This memo tracks a search on Mo2Te2SeS (P3m1). The biaxial strain in the (0001) plane is varied until the in-plane stress is -1.489 GPa within 0.300 GPa. All runs use SevenNet-0+D3(BJ) in SevenNet 0.13.0. Runs are possible at -1.5, -0.75, +0.75 and +1.5 % only.

First run, at +1.5 %: 2.799 GPa. The last result was too high. The next step follows because more stretching needs more tensile stress. It is -0.75 %, which gives -1.486 GPa. The target was -1.489 GPa. This result is within the tolerance, so the search stops.